To see where the maximum zone-centre vibration frequency of BAs (zinc blende) comes to 594 cm⁻¹ within 10 cm⁻¹, I varied the share of B replaced by Al and calculated each case with PBE in VASP. Any run I do has to be at one of 0, 25, 50, 75 and 100 %, as no other settings are possible.

Starting at 0 %, I got a value of 713 cm⁻¹.

The value from my first run was too high, and that run had used the last setting available in that direction. That left one side only, so I tried 25 % and got 621 cm⁻¹.

The last step went the right way but not far enough, so I went on to 50 %. It gave 592 cm⁻¹.

Close enough to the target, so I stopped here.

Exactly 594 cm⁻¹ should be reached near 48.3 %, interpolating between the results.